The search covers 13 crystals of three elements. The target is a maximum atomic spin moment of 6.64 μB with a tolerance of 0.20 μB, and each candidate is calculated singly with PBE+U in VASP.

For each candidate, earlier calculations provide the volume per atom. They are summarised below.

```
candidate	structure	volume per atom (Å³)
LuV3O9	P2_1/m	10.88
Mn4Re2O9	P-3c1	11.73
Mn2AgO4	spinel	12.17
MnWO4	P2/c	12.19
NaV4O8	C2/m	13.74
Fe4O3F5	Cmcm	11.67
K2NiF5	C2/m	15.30
Mn6O11F	Amm2	10.04
Gd3Pd6Sb5	Pmmn	21.54
CoCu2F6	P-3m1	12.17
MnFeF4	P-4m2	12.09
EuZn3Cu2	Pnma	18.19
EuCo6Sn6	P6/mmm	16.89
```

In crystals of three elements, the maximum atomic spin moment has mostly increased with the volume per atom in earlier results. The search relies on this tendency when choosing candidates.

The first candidate is Mn2AgO4. Its maximum atomic spin moment comes out as 3.91 μB. The target lies above this value. The next crystal should have a larger volume per atom, and EuCo6Sn6, at 16.89 Å³, is chosen. Its result is 6.71 μB. This crystal is therefore the one sought, and the search ends.